## The minimum direct gap of crystals that contain oxygen and the search for a target value

We search 14 crystals that contain oxygen for a minimum direct gap of 2.33 eV, within 0.20 eV, and calculate the minimum direct gap for one candidate at a time with PBE+D3 in GPAW.

The table below lists the known mean atomic mass of each candidate.

| candidate | mean atomic mass (u) |
|---|---|
| Cu2O (R-3m) | 48 |
| SiAs2O7 (P6_3/m) | 29 |
| GeO2 (I4_1/amd) | 35 |
| CsAuO (Cmcm) | 115 |
| Mg3ZnO4 (Pm-3m) | 25 |
| MgO (rock salt) | 20 |
| Li2O (antifluorite) | 10 |
| LiHO (R3m) | 8 |
| GeO2 (P6_222) | 35 |
| SiP2O7 (P6_3/m) | 20 |
| GeO2 (rutile) | 35 |
| Cs2HgO2 (I4/mmm) | 100 |
| Mg3ZnO4 (Pmmm) | 25 |
| SrO (rock salt) | 52 |

To choose the next candidate, I rely on earlier results for crystals that contain oxygen: those with a higher mean atomic mass mostly have a smaller minimum direct gap. The search opens with LiHO, which gives 4.82 eV. With the result above the target, we turn to a higher mean atomic mass. The candidate SrO has a mean atomic mass of 52 u and gives 3.45 eV. A linear estimate from the last two results points to a mean atomic mass of about 88 u. Cs2HgO2 comes closest among those left, with 100 u, and gives 2.23 eV. That is close enough to 2.33 eV, and the search ends with this crystal.